**A screen of crystals that contain phosphorus for a chosen elastic constant C33**

Among 9 crystals that contain phosphorus, we look for an elastic constant C33 of 107 GPa. A deviation of up to 9 GPa is accepted. Candidates are calculated one by one with PET-OMat-S, using UPET 0.3.1.

Earlier calculations give the mean nearest-neighbour distance of each candidate:

```
candidate	structure	mean nearest-neighbour distance (Å)
ScAlP2	P3m1	2.43
KMgP	P4/nmm	2.91
CaFeCoP2	I-4m2	2.37
Fe2PCl	P-4m2	2.29
AlIn4P5	R3m	2.51
Ta2VP3	P-6	2.42
GaBP2	R3m	2.08
AlIn4Sb2P3	R3m	2.61
Li2AlPTe	P4/mmm	2.54
```

In crystals that contain phosphorus, mean nearest-neighbour distance and elastic constant C33 mostly move in opposite directions: a larger mean nearest-neighbour distance goes with a lower elastic constant C33. Earlier results show this, and we use it here.

1. We calculate KMgP first. It gives 42 GPa.
2. Below the target. Next candidate: AlIn4Sb2P3, with a smaller mean nearest-neighbour distance of 2.61 Å. Result: 98 GPa.

The result is within the tolerance of the target. We have found the crystal.